For TaNb4N5 (Amm2), the biaxial strain in the (001) plane was sought at which the density equalled 9.04 g/cm³ to within 0.01 g/cm³. The runs used PET-OMat-S in UPET. The set of settings at which runs could be made was restricted to 0, +0.75, +1.5 and +2.25 %.

Starting at +1.5 %, the calculated value was 9.13 g/cm³.

The current value was too high, and stretching a crystal usually lowers its density. Accordingly, +2.25 % was chosen as the next setting. Its run gave 9.04 g/cm³. The tolerance was met at this point, and the search ended.